Which of 12 crystals that contain lead has an elastic constant C12 of 84.2 GPa, within 4.0 GPa? We calculate the elastic constant C12 with PET-OMat-S in UPET, one candidate at a time. Earlier calculations give the volume per atom of each candidate. Here they are.

<table>
<tr><th>candidate</th><th>structure</th><th>volume per atom (Å³)</th></tr>
<tr><td>CaSn2Pb</td><td>P4/mmm</td><td>28.278</td></tr>
<tr><td>ThPtPb</td><td>P-62m</td><td>24.870</td></tr>
<tr><td>FeCoNiPb</td><td>F-43m</td><td>14.259</td></tr>
<tr><td>HfGe5Pb4</td><td>I-4</td><td>32.599</td></tr>
<tr><td>VPbAsN</td><td>P3m1</td><td>19.027</td></tr>
<tr><td>CoAg2Pb</td><td>Heusler</td><td>19.088</td></tr>
<tr><td>Pt3Pb</td><td>Cu3Au type</td><td>17.585</td></tr>
<tr><td>Pb5TeS4</td><td>R-3m</td><td>28.615</td></tr>
<tr><td>SiPb3</td><td>P6_3mc</td><td>36.714</td></tr>
<tr><td>SrPbP</td><td>P-6m2</td><td>29.826</td></tr>
<tr><td>HgPb2Te3</td><td>P-3m1</td><td>33.244</td></tr>
<tr><td>Zr10Pb7</td><td>P-31m</td><td>23.858</td></tr>
</table>

Among crystals that contain lead, a larger volume per atom mostly goes with a lower elastic constant C12, according to earlier results. That helps us pick the next candidate. Our first calculation is for SiPb3. It gives 23.1 GPa. The result is too low. We move to a smaller volume per atom and take CaSn2Pb (28.278 Å³). It gives 29.2 GPa. This is too low, so we go to a crystal with a smaller volume per atom. That is CoAg2Pb, with 19.088 Å³. Its result is 82.6 GPa. That is close enough to 84.2 GPa. This crystal is the one we wanted.